Which biaxial strain in the (0001) plane gives the wanted mean nearest-neighbour distance for LuYO3 (P3m1)

This search looks for the biaxial strain in the (0001) plane that gives LuYO3 (P3m1) a mean nearest-neighbour distance of 2.2870 Å. The tolerance is 0.0040 Å. Each run uses PBE in CP2K 2026.2. Settings are fixed in advance. They are -3, -1.5, 0, +1.5 and +3 %, and runs are possible at these only.

First run: at -1.5 %, the value is 2.2333 Å.

The value so far is too low. It is known that stretching a crystal usually moves its atoms apart. The next setting is therefore 0 %. It gives 2.2549 Å.

The last step closed part of the gap. Going further, to +1.5 %, gives 2.2766 Å.

The last step went the right way. It did not go far enough. The next run is at +3 %. It gives 2.2895 Å.

The target is met. The search ends here, after four runs.